This section asks one question. What share of Co replaced by Al gives CoSi (P2_13) a lattice parameter a of 4.3735 Å, within 0.0030 Å? Runs with r2SCAN+rVV10 in the unnamed code settle it. The calculations can be done at 0, 3.12, 6.25 and 12.5 % only.

First, a run at 6.25 %. It gives 4.4058 Å.

This value is too high. With only one run, the direction is open. A second run at 12.5 % gives 4.4387 Å.

A linear estimate from the last two runs points to about 0.1 %. We run the closest setting, 0 %, and get 4.3749 Å.

This meets the target of 4.3735 Å within the tolerance. The search ends after three runs.